The task is to pick, from 10 point defects in crystals that contain selenium, the one whose defect formation energy is 2.638 eV within 0.090 eV. We work through the candidates one by one, using PET-OMAD-S in UPET 0.3.1. From earlier calculations, we already know the maximum shift of a host atom of each candidate. They are listed here.

```json
[
  {"candidate": "Bi7AsSe4", "crystal structure": "P3m1", "defect": "As-on-Bi antisite (site 2 of 7), cell of 36 atoms", "max. shift of a host atom (Å)": 0.16},
  {"candidate": "Mg6Te4SeS", "crystal structure": "C2/m", "defect": "Mg vacancy (site 1 of 2), cell of 35 atoms", "max. shift of a host atom (Å)": 0.25},
  {"candidate": "SnPb3Se4", "crystal structure": "Pm-3m", "defect": "Sn vacancy, cell of 31 atoms", "max. shift of a host atom (Å)": 0.15},
  {"candidate": "Pb4TeSeS2", "crystal structure": "C2/m", "defect": "Se vacancy, cell of 31 atoms", "max. shift of a host atom (Å)": 0.26},
  {"candidate": "PtSe2", "crystal structure": "–", "defect": "Se-on-Pt antisite, sheet, cell of 36 atoms", "max. shift of a host atom (Å)": 0.14},
  {"candidate": "Sn2Pb2SeS3", "crystal structure": "Cm", "defect": "Pb vacancy (next to 5 S and 1 Se), cell of 31 atoms", "max. shift of a host atom (Å)": 0.16},
  {"candidate": "Zn6TeSeS4", "crystal structure": "P3m1", "defect": "S vacancy (site 1 of 4), cell of 35 atoms", "max. shift of a host atom (Å)": 0.60},
  {"candidate": "AlGa2InSe6", "crystal structure": "R3", "defect": "Ga vacancy (site 1 of 2), cell of 29 atoms", "max. shift of a host atom (Å)": 0.45},
  {"candidate": "Cd3Te2Se", "crystal structure": "Pm", "defect": "Cd vacancy (site 6 of 6), cell of 23 atoms", "max. shift of a host atom (Å)": 0.27},
  {"candidate": "Cd8Te3Se5", "crystal structure": "Cm", "defect": "Se vacancy (site 3 of 5), cell of 31 atoms", "max. shift of a host atom (Å)": 0.87}
]
```

Among point defects in crystals that contain selenium, earlier results show that the defect formation energy is mostly higher when the maximum shift of a host atom is larger. This guides our choice of candidate. To begin, we take the Se vacancy in Pb4TeSeS2, which gives 2.249 eV. We are below the target, so we go to the Cd vacancy in Cd3Te2Se, whose maximum shift of a host atom of 0.27 Å is larger. This gives 2.613 eV. This is within the tolerance of the target, so this crystal is the one we were looking for.